We search 9 films that contain caesium for an ionisation energy of 6.44 eV, within 0.10 eV. The calculations use PBE in GPAW 26.7.0. One candidate is done at a time. The table lists the band gap of each candidate. The values come from earlier calculations.

```
candidate	crystal structure	film	band gap (eV)
CsRbLu2Se4(010)	C2/m	8.4 Å	2.1
CsRbICl(11-20)	R3m	10.2 Å	3.5
Cs3ClO(010)	Pnma	6.7 Å	0.9
Cs2IF(11-20)	R-3m	9.6 Å	3.4
CsNa2BO3(100)	Pmmn	8.8 Å	1.7
CsRbSnBr6(110)	F-43m	7.9 Å	1.7
Cs2Rb2Se3S3(010)	Cm	8.0 Å	1.2
CsAlBr4(100)	Pnma	12.6 Å	4.3
CsKBr2(11-20)	R-3m	5.0 Å	4.1
```

In films that contain caesium, the ionisation energy is mostly higher where the band gap is larger. Earlier results show this, and we use it to choose.

The first candidate is Cs3ClO(010). Its ionisation energy comes out at 2.10 eV. The last result is too low. So a crystal with a larger band gap is next: CsKBr2(11-20), with 4.1 eV. It gives 5.66 eV. Too low. Next comes a crystal with a larger band gap, CsAlBr4(100) (4.3 eV). Result: 6.79 eV. Summary of the search. Expected range of the band gap: 4.1 eV to 4.3 eV. Untried candidates in that range: none. Closest result: CsAlBr4(100), with 6.79 eV. The search ends without finding the wanted crystal.